The task is to find, among 11 crystals that contain scandium, a crystal whose formation energy is -3.0566 eV/atom to within 0.1000 eV/atom. I run r2SCAN calculations in the unnamed plane-wave code for one candidate after another.

For each candidate, the volume per atom is known from earlier calculations and is given here.

\begin{tabular}{lrr}
\hline
candidate & structure & volume per atom (Å³) \\
\hline
ScAl2GaN4 & Pm & 11.60 \\
ScZrAgHg5 & Amm2 & 20.81 \\
ScCuSe2 & I-42d & 24.21 \\
Sc3AuRu2 & P4/mmm & 17.21 \\
YSc3GaN5 & R3m & 11.61 \\
Sc3NbN4 & Pm-3m & 11.03 \\
Sc2Ni3S2 & R-3m & 14.95 \\
ScTiO3 & R-3c & 10.78 \\
ScAlO3 & R-3c & 9.42 \\
Na3Y2ScO6 & C2/m & 13.07 \\
ScAlO3 & cubic perovskite & 9.40 \\
\hline
\end{tabular}

Within crystals that contain scandium, the earlier data show that a larger volume per atom usually means a higher formation energy. This guides which crystal I look at next.

My first calculation is for YSc3GaN5, and it gives -1.6818 eV/atom. Too high, so the next candidate should have a smaller volume per atom. I pick ScAlO3 (cubic perovskite), with 9.40 Å³, which gives -3.1531 eV/atom. That matches the target of -3.0566 eV/atom, and I stop after two runs.